A search was made for the biaxial strain in the (001) plane at which the mean nearest-neighbour distance of ZrPt3Si3Ge (Pm) equals 2.4639 Å to within 0.0020 Å, using PET-OMAD-S as implemented in UPET. Calculations are available only at -2, -1, 0, +1 and +2 %, so the search is confined to these settings.

A first run at -1 % produces 2.4702 Å.

It is known that stretching a crystal usually moves its atoms apart. As the result so far was too high, the search continued with -2 %, yielding 2.4626 Å. This lies within the tolerance, and the search ended there.